Which of 13 films that contain silicon has a work function of 4.560 eV, within 0.060 eV? The work function is calculated for one candidate at a time with PBEsol in GPAW.

The table below lists the mean nearest-neighbour distance for each candidate, taken from earlier calculations.

| candidate | crystal structure | film | mean nearest-neighbour distance (Å) |
|---|---|---|---|
| Si3C(11-20) | R3m | 6.7 Å | 1.99 |
| Co2SiGe(001) | P2_1 | 4.5 Å | 2.27 |
| Ta3Si2Ge4(001) | C2 | 20.0 Å | 2.60 |
| SrSi2(11-20) | R-3m | 3.9 Å | 2.53 |
| TaSi2C3(11-20) | P3m1 | 4.2 Å | 1.77 |
| W2MoSi6(100) | C2/m | 11.8 Å | 2.50 |
| ScNbSi4(110) | F222 | 4.2 Å | 2.51 |
| MnCoSi(010) | Pnma | 3.6 Å | 2.34 |
| CoCuSi2(010) | Pmc2_1 | 5.6 Å | 2.31 |
| ZrHfSiGe(100) | Pmn2_1 | 5.7 Å | 2.57 |
| BaSi2(11-20) | P6/mmm | 6.1 Å | 2.74 |
| CoMoSi(110) | half-Heusler | 9.7 Å | 2.31 |
| ZrSiGe(110) | F222 | 4.4 Å | 2.54 |

In earlier results for films that contain silicon, those with a larger mean nearest-neighbour distance have mostly shown a smaller work function. The search makes use of this.

For Si3C(11-20), the first candidate, the work function comes out at 4.812 eV. The result exceeds the target. The next candidate is therefore Co2SiGe(001), whose mean nearest-neighbour distance is larger at 2.27 Å, and it yields 4.688 eV. A straight line through the last two results puts the target at a mean nearest-neighbour distance of about 2.56 Å. Of the candidates left, ZrHfSiGe(100) comes nearest (2.57 Å), and it gives 3.819 eV. The result falls short of the target. The next candidate is therefore CoMoSi(110), whose mean nearest-neighbour distance is smaller at 2.31 Å, and it yields 4.767 eV. From the last two results, a linear estimate suggests a mean nearest-neighbour distance of about 2.37 Å. The remaining candidate nearest to this is MnCoSi(010) (2.34 Å), giving 4.600 eV. MnCoSi(010) meets the target with 4.600 eV, after five runs.